### Finding the pressure that gives NbS (NiAs type) a chosen volume per atom

We want the volume per atom of NbS (NiAs type) to come to 14.79 Å³, within 0.03 Å³, and ask which pressure achieves this. The answer comes from PBEsol calculations in ABINIT 10.8.3. The choice is restricted to 0, 2.5, 5 and 7.5 GPa, since these are the only settings at which a run can be made.

We begin at 0 GPa and obtain 15.14 Å³. So far the value is too high. Physics gives a clear hint here: pressure lowers the volume per atom. Following that hint, we move to 2.5 GPa and obtain 14.95 Å³.

A linear estimate from the last two runs puts the target near 4.6 GPa. The nearest setting we can use is 5 GPa, and it gives 14.78 Å³. This is within the tolerance, and the search ends here after three runs.